### Search among crystals of four elements for a set shear modulus

We search 11 crystals of four elements for a shear modulus of 27.0 GPa, allowing 1.0 GPa. The shear modulus of each candidate is computed separately with PET-OMat-S+D3(BJ) in UPET 0.3.1.

Earlier calculations already provide the mean nearest-neighbour distance for every candidate, listed here.

```
candidate           mean nearest-neighbour distance (Å)
Y2VInO7 (Cm)                                     1.9280
MnBiSbTe4 (R3m)                                  2.9547
AlGa2In2P5 (R3m)                                 2.4021
Si2GeSn3C4 (P1)                                  2.0395
W2Mo2Te3S5 (Cm)                                  2.4776
Al2InAsP2 (Imm2)                                 2.4057
LuScB2S6 (R-3)                                   1.9729
Hg5TeSe2S2 (R3m)                                 2.6284
Cs2CaZnBr6 (Fm-3m)                               2.9014
Al4SbAs2P (P-42m)                                2.4453
Cd4Te2SeS (Pmm2)                                 2.6535
```

For crystals of four elements, earlier results link a larger mean nearest-neighbour distance to a lower shear modulus in most cases. Candidates are picked with this in mind. First, Al2InAsP2: the result is 38.2 GPa. Too high. The next choice is Cd4Te2SeS, whose mean nearest-neighbour distance of 2.6535 Å is larger, and its result is 13.2 GPa. From the last two results, a linear estimate points to a mean nearest-neighbour distance of roughly 2.5167 Å. Among those left, W2Mo2Te3S5 is closest with 2.4776 Å. It returns 26.3 GPa. That meets the target of 27.0 GPa within the tolerance. The search ends here, after three runs.